The aim was to find the biaxial strain in the (110) plane for which MgTlH3 (cubic perovskite) has a minimum direct gap of 4.237 eV, to a tolerance of 0.010 eV. Calculations were carried out with TASK in GPAW 26.7.0. The structures were not relaxed in this step but had already been optimised with PBE. Runs are available at 0, +1, +2 and +3 % and at no other settings.

The search started at 0 %, where the value obtained was 4.264 eV. An extreme setting was used for the first run, and its value exceeded the target. The remaining candidates therefore all lay to one side of it. Moving to +1 % gave 4.260 eV.

The last step moved in the right direction but not far enough, so the next calculation was made further on, at +3 %. It gave 4.137 eV. With the target bracketed by the runs at +1 % and +3 %, the next point was taken at +2 %, giving 4.198 eV. No setting met the tolerance. The target of 4.237 eV lies between the results for +1 % and +2 %, which are neighbouring settings, but neither result is close enough. The nearer of the two is +1 %, with 4.260 eV, and linear interpolation between them places the target at about +1.4 %.